### Which biaxial strain in the (001) plane gives WMoO6 (P4mm) the wanted mean nearest-neighbour distance

Goal: a mean nearest-neighbour distance of 1.8065 Å for WMoO6 (P4mm), within 0.0020 Å, by choice of biaxial strain in the (001) plane. The runs are done with PET-OMAD-S in UPET 0.3.1. The calculations can be set up for the following settings and no others: -1, 0, +1 and +2 %.

The search begins at 0 %, with a result of 1.8164 Å. So far the result is too high. We know that stretching a crystal usually moves its atoms apart. This points to -1 % as the next setting, which gives 1.8064 Å. The value is close enough to the target, so the search ends after two runs. Between the runs, the value of 1.8065 Å itself is reached at roughly -0.99 %.